### A search among crystals with the rock-salt structure for a chosen mean nearest-neighbour distance

Which of 9 crystals with the rock-salt structure has a mean nearest-neighbour distance of 2.88 Å, within 0.03 Å? To find out, I calculated the mean nearest-neighbour distance of the candidates one at a time with RPBE in SIESTA.

Below is the mean atomic mass of every candidate, which did not need to be calculated:

```
candidate  mean atomic mass (u)
InN                        64.4
NiSi                       43.4
VN                         32.5
HfN                        96.2
TiSi                       38.0
VC                         31.5
NbC                        52.5
GaAs                       72.3
InS                        73.4
```

To choose the next candidate, I relied on earlier results for crystals with the rock-salt structure: those with a higher mean atomic mass mostly show a larger mean nearest-neighbour distance.

For NiSi, the first candidate, the result was 2.40 Å.

The result being too low, the next candidate was GaAs, which has a higher mean atomic mass (72.3 u). It gave 2.74 Å.

That is too low, so I took a crystal with a higher mean atomic mass next: InS, with a mean atomic mass of 73.4 u. It gave 2.90 Å.

This crystal is therefore the one sought, found after three runs.